# Which of the sheets that contain selenium has the wanted electron affinity

The search covers 8 sheets that contain selenium for an electron affinity of 4.302 eV, within 0.080 eV. Each candidate is run separately with HSE06 in VASP. The geometries used here were relaxed with PBE+D3(BJ) beforehand.

Each candidate's band gap, taken from earlier calculations:

```json
[
  {"candidate": "WMoSe4", "form": "2 layers", "band gap (eV)": 1.684},
  {"candidate": "HfSnSe2S2", "form": "2 layers", "band gap (eV)": 0.177},
  {"candidate": "ZrSn3Se8", "form": "single layer", "band gap (eV)": 0.876},
  {"candidate": "Bi2Sb2Te3Se3", "form": "2 layers", "band gap (eV)": 0.630},
  {"candidate": "Sb4Se3S3", "form": "single layer", "band gap (eV)": 1.070},
  {"candidate": "MoSe2", "form": "5 layers", "band gap (eV)": 1.329},
  {"candidate": "MgSbSe3", "form": "3 layers", "band gap (eV)": 1.670},
  {"candidate": "WMoTe2Se2", "form": "single layer", "band gap (eV)": 1.787}
]
```

Earlier results for sheets that contain selenium show that a larger band gap mostly goes with a smaller electron affinity, which guides the choice. First up is WMoSe4, at 3.737 eV. The result is too low. Next comes MoSe2, whose band gap is smaller (1.329 eV). It gives 3.994 eV. The linear estimate from the last two results is a band gap of about 0.904 eV. The closest remaining candidate is ZrSn3Se8, at 0.876 eV: 5.656 eV. A straight line through the two latest results reaches the target at a band gap of about 1.245 eV. Next is Sb4Se3S3, the closest left at 1.070 eV, giving 4.815 eV. Outcome: none. By the search rule and the results so far, the band gap should lie between 1.070 eV and 1.329 eV. No remaining candidate has a band gap in that interval. The nearest value came from MoSe2 (3.994 eV).